We want to find the biaxial strain in the (100) plane that brings the maximum zone-centre phonon frequency without LO shift of Th3Si2 (P4/mbm) to 295.06 cm⁻¹, give or take 2.00 cm⁻¹, using SevenNet-l3i5 in SevenNet. Runs can be done at -2, -1, 0, +1 and +2 %, but not at any setting in between or beyond.

A first calculation at 0 % yields 310.38 cm⁻¹. We are above the target, and with only one run we cannot say which way to go. Trying +1 % gives 302.27 cm⁻¹. A linear estimate from the last two runs points to about +1.9 %. We use +2 %, the nearest setting we can run, and obtain 294.24 cm⁻¹. That is close enough to the target of 295.06 cm⁻¹, so the search ends after three runs.